Which of 13 crystals that contain cobalt has a density of states near the Fermi level of 0.65 states/eV per atom, within 0.03 states/eV per atom? The candidates are calculated one by one with PBE in SIESTA. The known mean atomic masses of the candidates are listed in the table below.

```
candidate,mean atomic mass (u)
YHfFe2Co2 (Imm2),82.8
MnCoNi3Pt3 (Pmm2),109.4
CoSbO4 (I-4m2),40.8
Fe3Co3AsP2 (Pm),53.5
CoNi2Si6 (I4/mmm),38.3
Co2NiCu3 (P-3m1),61.2
FeCoB (Ima2),41.9
TaAlCo2 (P4/mmm),81.4
Al6Co (C2/m),31.5
Co2W (cubic Laves),100.6
ZrCo2Si6 (I4/mmm),42.0
TiAl2Co (Heusler),40.2
Zn2CoAu (P4/mmm),96.7
```

Among crystals that contain cobalt, a higher mean atomic mass has mostly gone with a higher density of states near the Fermi level in earlier results, and the search makes use of this.

A first calculation for Co2NiCu3 yields 0.80 states/eV per atom. The result lies above the target. Moving to a lower mean atomic mass, the next candidate is Fe3Co3AsP2, at 53.5 u, and it gives 0.67 states/eV per atom. This crystal is the one looked for, and no further candidates need to be examined.